Using VASP 6.6.1 with PBEsol, we search for the biaxial strain in the (001) plane at which the mean nearest-neighbour distance of Si5GeN8 (Pm) comes to 1.743 Å within 0.002 Å. The choice is restricted to the settings -3, -1.5, 0, +1.5 and +3 %, since runs are possible at these values only.

The search begins at +1.5 %, with a result of 1.748 Å. So far the value is too high. Since stretching a crystal usually moves its atoms apart, the next run moves to the side that this points to, with −1.5 %, and gives 1.733 Å. A linear estimate from the last two results puts the target near +0.5 %. We therefore run at 0 %, the closest available setting, and obtain 1.742 Å. With the result inside the tolerance around the target of 1.743 Å, the search is complete.